## Search over biaxial strain in the (010) plane for a chosen volume per atom of WMo3Si8 (Immm)

This entry records a search over biaxial strain in the (010) plane for WMo3Si8 (Immm). The target is a volume per atom of 13.95 Å³, within 0.02 Å³, and each run is a PBE calculation in VASP. The available runs cover 0, +0.5, +1 and +1.5 % and nothing in between.

The first run, at 0 %, gives 13.61 Å³. With the value too low, I used what is known from physics: stretching a crystal usually gives it more volume. That pointed me to +0.5 %, and the run gave 13.72 Å³.

The linear estimate from the last two points is +1.55 %. I take +1.5 % as the nearest available setting. It gives 13.95 Å³. That is close enough, so no further runs were needed.

Each run discussed in this entry appears in the following table, in the order it was made.

| strain (%) | volume per atom (Å³) |
|---|---|
| 0 | 13.61 |
| 0.5 | 13.72 |
| 1.5 | 13.95 |